Out of 11 crystals of space group Cm, the aim was to find one with a Young's modulus of 62.6 GPa, allowing 2.0 GPa. Candidates were calculated one after another with Stillinger-Weber in LAMMPS.

Before the search, we gathered the mean nearest-neighbour distance of each candidate from earlier calculations:

| candidate | mean nearest-neighbour distance (Å) |
|---|---|
| Zn6TeS5 | 2.37 |
| Hg5SeS4 | 2.54 |
| Cd5SeS4 | 2.53 |
| ZnHg3Se4 | 2.55 |
| Zn2HgSeS2 | 2.41 |
| Zn7Hg2Te6S3 | 2.52 |
| ZnCd5SeS5 | 2.48 |
| ZnHg2SeS2 | 2.44 |
| Hg5Se2S3 | 2.56 |
| Cd7HgSe2S6 | 2.54 |
| Hg4Te3Se | 2.72 |

Among crystals of space group Cm, earlier results showed that the Young's modulus was mostly lower where the mean nearest-neighbour distance was larger. The search followed this trend.

A first run was made for Zn7Hg2Te6S3, giving 69.1 GPa.

Since the last result was too high, a candidate with a larger mean nearest-neighbour distance was taken. For Hg5Se2S3 (2.56 Å), 58.6 GPa was obtained.

Since the value was below the target, the search moved to a smaller mean nearest-neighbour distance with Hg5SeS4, at 2.54 Å, which gave 61.7 GPa.

With the value inside the tolerance around the target of 62.6 GPa, this crystal was the answer, found after three runs.